## Searching crystals of space group R-3m for a target mean nearest-neighbour distance

There are 12 crystals of space group R-3m to choose from. We want one with a mean nearest-neighbour distance of 2.4216 Å, give or take 0.0400 Å. We calculate one candidate at a time with PET-OMAD-S in UPET.

We already know the mean atomic mass for all candidates. The table shows these values.

```
candidate  mean atomic mass (u)
Ag2Sn                     111.5
KBiTe2                    125.8
In2Ni3Se2                  80.5
RuWN2                      78.2
Zr3Hf2N5                   70.1
Hf5SiN8                    73.8
Mg2AsBr                    50.9
SrPbSe2                   113.2
LiMoO2                     33.7
AgBiTe2                   143.0
ScAlBi2                   122.5
Ga13Ge2                    70.1
```

The choice was guided by earlier results for crystals of space group R-3m. In that group, those with a higher mean atomic mass mostly have a larger mean nearest-neighbour distance.

The first candidate is KBiTe2. Its mean nearest-neighbour distance comes out as 3.2298 Å.

The result is above the target. The next candidate should have a lower mean atomic mass. We choose Zr3Hf2N5, at 70.1 u. It gives 2.2464 Å.

The last two results give a linear estimate of about 80.0 u for the mean atomic mass. Among those left, In2Ni3Se2 is nearest, at 80.5 u. It gives 2.4057 Å.

That matches the target of 2.4216 Å within the tolerance. The search ends with this crystal.